Task: among 9 films with (11-20) faces, find one with a surface energy of 0.6 J/m² (tolerance 0.1 J/m²). Method: LDA, in GPAW, one candidate per run.

The table lists the mean nearest-neighbour distance of each candidate as obtained in earlier calculations.

```
candidate        crystal structure   film  mean nearest-neighbour distance (Å)
ZrB2(11-20)                 P6/mmm  7.8 Å                               1.9844
BP(11-20)                 wurtzite  6.3 Å                               1.8739
Y3C2Br(11-20)                P-3m1  3.6 Å                               2.2983
MgGeO3(11-20)                  R-3  7.4 Å                               1.8692
CrAgTeSe(11-20)                R3m  7.5 Å                               2.5057
AlP(11-20)                wurtzite  9.6 Å                               2.3215
Ge3C(11-20)                   P3m1  5.3 Å                               2.0724
Ga2GeTe(11-20)                 R3m  4.2 Å                               2.4677
AgAu2Sn(11-20)               P-6m2  6.2 Å                               2.7025
```

The choice is guided by earlier results for films with (11-20) faces, in which those with a larger mean nearest-neighbour distance mostly have a lower surface energy.

First candidate: Ge3C(11-20), with a surface energy of 0.8 J/m². Too high, so a crystal with a larger mean nearest-neighbour distance is next: Y3C2Br(11-20), with mean nearest-neighbour distance 2.2983 Å. It gives 1.3 J/m². Against the rule of thumb, Y3C2Br(11-20) moved the result away from the target. Mean nearest-neighbour distance alone does not decide, and the search goes on. Since the last result is too high, the next candidate has a larger mean nearest-neighbour distance: Ga2GeTe(11-20), at 2.4677 Å, giving 0.5 J/m². This crystal is the one sought, and the search ends.